Here we search 12 crystals with the rock-salt structure for a transverse speed of sound of 1.84 km/s, allowing 0.10 km/s. The calculations use MACE-MPA-0 in MACE 0.3.16 and treat one candidate at a time. We already know the mean atomic mass of each crystal, and the table gives these values.

| candidate | mean atomic mass (u) |
|---|---|
| ZrC | 51.6 |
| HfN | 96.2 |
| ZnTe | 96.5 |
| LaS | 85.5 |
| NaH | 12.0 |
| YSb | 105.3 |
| InSe | 96.9 |
| CdTe | 120.0 |
| HfC | 95.3 |
| NiH | 29.9 |
| FeN | 34.9 |
| GeO | 44.3 |

To choose among the candidates, we use a trend seen in earlier results for crystals with the rock-salt structure: those with a higher mean atomic mass mostly show a lower transverse speed of sound.

1. The first candidate is InSe, and its transverse speed of sound comes out as 1.63 km/s.
2. Since the value is too low, the next candidate should have a lower mean atomic mass. We take LaS, with 85.5 u, which gives 2.65 km/s.
3. From a linear estimate based on the last two runs, the target should lie at a mean atomic mass near 94.6 u. The closest candidate left is HfC, with 95.3 u. Its result is 4.04 km/s.
4. The calculation for HfC moved away from the target. This shows that the mean atomic mass is not the only thing that counts, and we continue. We are above the target, and a crystal with a higher mean atomic mass comes next: ZnTe, at 96.5 u. Its result is 1.82 km/s.

This is close enough to the target, so we have found the crystal in question.